Out of 15 crystals that contain magnesium, we want the one with a formation energy of -2.2879 eV/atom, within 0.0900 eV/atom. Calculations use PET-MAD-S 1.6+D3(BJ) in UPET 0.3.1 and treat one candidate at a time.

For each candidate we already have the mean atomic mass, which is shown here.

```
candidate           structure  mean atomic mass (u)
MgCd4Te3Se2               R3m                101.47
MgSnPbBr6                P312                 92.18
MgPb2Br6                P-31m                102.01
MgCl2                    R-3m                 31.74
KMgF3        cubic perovskite                 24.08
Mg4Te2SeS                Pmm2                 57.93
MgZn2CdTe4                 Pm                 97.23
Mg4HgTe5                 Imm2                 93.58
Li2MgCdF6              P4/mmm                 26.46
MgGeN2                   P3m1                 31.24
Mg3SbP                   P3m1                 45.13
Mg3SeS2                  P3m1                 36.00
MgZn3Cl8                 Immm                 42.00
Mg4Te3Se                  R3m                 69.87
MgAg2SnTe4               Aem2                108.64
```

For crystals that contain magnesium, earlier results suggest a simple rule: a higher mean atomic mass usually means a higher formation energy. We let this rule steer the search.

The first calculation, for MgAg2SnTe4, gives -0.3606 eV/atom. That is too high, so the next candidate has a lower mean atomic mass: Mg3SeS2, with 36.00 u. It gives -1.6314 eV/atom. The value exceeds the target. Next is KMgF3, with a lower mean atomic mass, namely 24.08 u. The calculation gives -3.6467 eV/atom. Fitting a straight line to the last two results points to a mean atomic mass of about 32.12 u. The nearest candidate left is MgCl2 with 31.74 u, and we find -2.2255 eV/atom. That makes it the crystal we set out to find.